A minimum direct gap of 1.08 eV, within 0.04 eV, is the target of this search among 10 crystals that contain germanium. For each candidate, the minimum direct gap is obtained from a separate PBEsol calculation in VASP 6.6.1. The crystal structures used here had been relaxed beforehand with PBE. The candidates are listed below together with their mean atomic mass, which is known beforehand.

| candidate | mean atomic mass (u) |
|---|---|
| Zr3GeO8 (P-4m2) | 39.52 |
| ZnGeN2 (P2_1/c) | 41.51 |
| Sc2Ge3Te3Se3 (C2/m) | 84.32 |
| ZrHf2GeO8 (Pmm2) | 54.07 |
| InCuGeS4 (I-4) | 54.18 |
| SiGeO4 (Cc) | 27.45 |
| Ge5SnN8 (I-4) | 42.42 |
| Si4Ge5Sn (I-4m2) | 59.42 |
| Ge3N4 (I-43d) | 39.13 |
| Si11Ge (Cm) | 31.80 |

For crystals that contain germanium, it is known from earlier results that a higher mean atomic mass is mostly accompanied by a smaller minimum direct gap. This trend is used to select the next candidate.

The calculation of Si4Ge5Sn is carried out first and gives 0.20 eV.

The last result falls short of the target. A candidate with a lower mean atomic mass is therefore calculated: Ge5SnN8 (42.42 u), which yields 1.08 eV.

The search is complete after two runs: Ge5SnN8 gives 1.08 eV, which meets the target of 1.08 eV.